The density of TaV2 (cubic Laves) is to be brought to 10.707 g/cm³, within 0.005 g/cm³, by choosing the strain along [001] under uniaxial stress. Each run is an r2SCAN+D3(BJ)+SOC calculation in the unnamed plane-wave code. The available settings are -1, 0, +1 and +2 %. Runs cannot be performed anywhere else.

Starting at +2 %, the calculation gives 10.636 g/cm³. The value so far is too low. Since stretching a crystal usually lowers its density, the next setting to try is 0 %, which gives 10.693 g/cm³. Continuing in the same direction, at −1 % the result is 10.718 g/cm³. The target of 10.707 g/cm³ falls between the results for −1 % and 0 %, which are adjacent settings, yet neither result is within the tolerance. We therefore report the closest, −1 %, at 10.718 g/cm³. Linear interpolation between the two places the target at roughly −0.6 %.